### Searching crystals that contain sodium for a wanted minimum direct gap

Among 9 crystals that contain sodium, I'm looking for one whose minimum direct gap comes to 1.08 eV, within 0.20 eV. Method: PBEsol in GPAW 26.7.0, one candidate per run. Earlier calculations give the volume per atom of every candidate, listed below.

| candidate | structure | volume per atom (Å³) |
|---|---|---|
| Na2Te3 | Cmce | 30.26 |
| NaO | P-62m | 12.33 |
| Na6LiAuS4 | C2/m | 22.79 |
| NaSbF6 | Fm-3m | 18.35 |
| Na2Se | Pn-3m | 40.27 |
| Cs2NaBiF6 | Fm-3m | 19.12 |
| NaSbS2 | C2/c | 22.95 |
| NaMgSb | P4/nmm | 26.87 |
| NaInSe2 | I4/mcm | 24.55 |

Guide for the choice: in earlier results for crystals that contain sodium, those with a larger volume per atom mostly have a smaller minimum direct gap.

The first run is for Na6LiAuS4: 2.75 eV.

The result is above the target, so the next candidate should have a larger volume per atom. Na2Te3 has 30.26 Å³ and comes out at 0.59 eV.

A linear estimate from the two most recent results suggests a volume per atom of approximately 28.57 Å³. The nearest remaining candidate is NaMgSb, with 26.87 Å³, which yields 1.14 eV.

This crystal fits the target of 1.08 eV. The search ends here.